Search over strain along [0001] under uniaxial stress for a target volume per atom in BaPbTeSe (R3m)

Objective: a volume per atom of 36.804 Å³ ± 0.008 Å³ for BaPbTeSe (R3m), reached by adjusting the strain along [0001] under uniaxial stress. Method: PBE, run in VASP. The available settings are limited to -0.5, 0, +0.5 and +1 %, and no runs are possible in between.

A first run at +1 % gives a value of 36.858 Å³. Status: the value is too high. It is known that stretching a crystal usually gives it more volume. Setting +0.5 % lies on the side this indicates, and its result is 36.802 Å³. That meets the target of 36.804 Å³ within the set tolerance, so no further runs are needed. Exactly 36.804 Å³ would correspond to about +0.518 %, by interpolation between runs.